The target is a work function of 3.88 eV for Zr2AlN (P6_3/mmc), with a tolerance of 0.01 eV. The setting varied is the thickness of a film with (10-10) faces. Each run uses PBE in VASP. Calculations are available only at 5.6, 8.5, 11.3 and 14.1 Å.

A first calculation at 14.1 Å yields 3.78 eV. A value that is too low came from the first run. That run used a setting at the end of the range. The remaining candidates all lie on one side. 11.3 Å comes next. The result is 3.82 eV. Further in the same direction lies 8.5 Å. The run there gives 3.88 eV. This value is close enough to the target. The search is complete.